Screening crystals of space group Cmcm for a given effective hole mass

Using VASP with PBE, we calculate the effective hole mass of 10 crystals of space group Cmcm one at a time, until one reaches 1.516 mₑ within 0.060 mₑ.

Earlier calculations provide the minimum direct gap of every candidate, which we collect here.

| candidate | minimum direct gap (eV) |
|---|---|
| TiFe2O5 | 0.7 |
| Ag2SiO3 | 1.0 |
| LaY2NbO7 | 3.1 |
| NbAsO4 | 1.4 |
| CaTi2PbO6 | 1.3 |
| CsAgCl2 | 2.6 |
| SrCdTeO | 0.3 |
| LiMgF3 | 7.1 |
| KLiZrS3 | 1.6 |
| CsAu2I3 | 1.5 |

The choice is guided by what earlier results show for crystals of space group Cmcm. Within this group, a larger minimum direct gap mostly comes with a larger effective hole mass.

Our starting candidate is SrCdTeO. Its effective hole mass turns out to be 0.164 mₑ.

This is too low, so we turn to a crystal with a larger minimum direct gap: CsAgCl2, whose minimum direct gap is 2.6 eV. It gives 1.500 mₑ.

Since this falls within the tolerance, this crystal is the answer, found after two runs.